I looked for a crystal among 12 crystals that contain strontium with a formation energy of -2.33 eV/atom, give or take 0.07 eV/atom. Each candidate was calculated in turn with PBE+D3 in CP2K 2026.2.

The table below gives the mean nearest-neighbour distance of each candidate, taken from earlier calculations.

\begin{tabular}{lrr}
\hline
candidate & structure & mean nearest-neighbour distance (Å) \\
\hline
Sr2In2O5 & Ima2 & 2.19 \\
SrSn2PbO6 & I-42m & 2.20 \\
SrLiAlIn2P4 & P-42m & 2.52 \\
BaSrAu4O8 & I-4 & 2.13 \\
SrCO3 & Pnma & 1.56 \\
Sr2CuO3 & Immm & 2.15 \\
SrF2 & fluorite & 2.53 \\
Ba3SrHg2Bi4 & Cm & 3.22 \\
BaNa3Sr2P3 & Amm2 & 3.02 \\
SrAuSi3 & I4mm & 2.65 \\
NaSrP & P-62m & 3.01 \\
Sr2HgBi2 & Ibam & 3.16 \\
\hline
\end{tabular}

In earlier results for crystals that contain strontium, the formation energy is mostly higher when the mean nearest-neighbour distance is larger. This trend guides the choice.

The first candidate is SrSn2PbO6, and its formation energy comes out as -1.74 eV/atom.

Since the result is above the target, I picked BaSrAu4O8, with a smaller mean nearest-neighbour distance of 2.13 Å. Its result is -1.16 eV/atom.

BaSrAu4O8 broke the rule of thumb, moving away from the target, so mean nearest-neighbour distance is only a rough guide. The search continued. Since the result is above the target, I picked SrCO3, with a smaller mean nearest-neighbour distance of 1.56 Å. Its result is -2.31 eV/atom.

This crystal fits the target within the tolerance, and I stopped the search after three runs.